# A screen of crystals that contain phosphorus for a chosen band gap

Among 16 crystals that contain phosphorus, we look for a band gap of 0.23 eV, allowing a tolerance of 0.05 eV. The band gap is computed with PBEsol in Quantum ESPRESSO, one candidate at a time. Each candidate's mean atomic mass is available beforehand and is shown below.

| candidate | mean atomic mass (u) |
|---|---|
| B7Sb4P3 (R3m) | 47 |
| Ga3In3As2P4 (Cm) | 69 |
| AlGa5As3PN2 (Pm) | 55 |
| Al6InAs2P5 (Imm2) | 42 |
| OsPbAsP (P3m1) | 126 |
| In4Sb2AsP (P-42m) | 101 |
| Al3As2P (Imm2) | 44 |
| B7P2N5 (I-4m2) | 15 |
| BaSrCdP2 (Cmc2_1) | 80 |
| Al6SbAs3P2 (P31m) | 48 |
| AlGa5As4P2 (R3) | 61 |
| In3SbP2 (I-4m2) | 88 |
| Al2In4Sb4PN (P-4m2) | 87 |
| AlSbP2 (R3m) | 53 |
| InTlPt10AsP (Pmm2) | 170 |
| Al5Ga3P4N4 (P1) | 33 |

The choice of the next candidate follows a tendency seen in earlier results for crystals that contain phosphorus, where a higher mean atomic mass mostly goes with a smaller band gap.

The first candidate is AlSbP2, with a band gap of 0.00 eV.

The result lies below the target. Moving to a lower mean atomic mass, we calculate Al5Ga3P4N4 (mean atomic mass 33 u) and find 0.26 eV.

This crystal matches the target of 0.23 eV within the tolerance and is the one that was looked for.